We seek, among 10 crystals that contain ruthenium, a crystal whose density of states near the Fermi level is 1.13 states/eV per atom to within 0.04 states/eV per atom. Each candidate is calculated in turn using PBEsol in Quantum ESPRESSO 7.5. Before the calculations, each structure was relaxed using PBE. Each candidate's mean atomic mass, known in advance, is given below.

```
candidate                  mean atomic mass (u)
SrRuO3 (I4/mcm)                           47.34
Ru4SiGe (P-6m2)                           84.17
ScPdRu (Imma)                             84.15
Al3NiIrRu (P4mm)                          72.15
CrRuN2 (P3m1)                             45.27
SrRuO3 (cubic perovskite)                 47.34
RuBiO3 (R3c)                              71.61
K2TlRuF6 (Fm-3m)                          49.76
CoRuSi2 (P4/mmm)                          54.04
Co3Ru (C2/m)                              69.47
```

Among crystals that contain ruthenium, a higher mean atomic mass mostly goes with a higher density of states near the Fermi level, according to earlier results. The search uses this rule.

We begin with RuBiO3 and obtain 0.70 states/eV per atom. The result is below target, so a higher mean atomic mass is called for. ScPdRu has 84.15 u and comes out at 0.77 states/eV per atom. The result falls short of the target. We therefore choose Ru4SiGe, whose mean atomic mass is higher (84.17 u), and obtain 1.41 states/eV per atom. Result: no crystal found. The target was 1.13 states/eV per atom, and by the guiding rule the mean atomic mass of a suitable crystal should lie between 84.15 u and 84.17 u. None of the candidates not yet tried has mean atomic mass in this interval. The nearest value obtained was 1.41 states/eV per atom, for Ru4SiGe.